Reaching a wanted change in volume per atom in TiSi2O6 (C2): a scan of the pressure

Calculations with PBE in CP2K are used to find the pressure at which TiSi2O6 (C2) has a change in volume per atom of −9.281 %, to within 0.600 %. At settings other than 2.5, 5, 7.5 and 10 GPa, no runs could be done.

A first run at 10 GPa results in −21.835 %.

With the first run at the limit of the range and its value too low, only the settings on the far side were left to try. 5 GPa came next and gave −14.548 %.

A linear estimate from the last two runs puts the target at about 1.4 GPa, so the next run is at 2.5 GPa, the nearest setting available. It gives −9.005 %.

The difference from the target is within the tolerance, and the search was complete after three runs.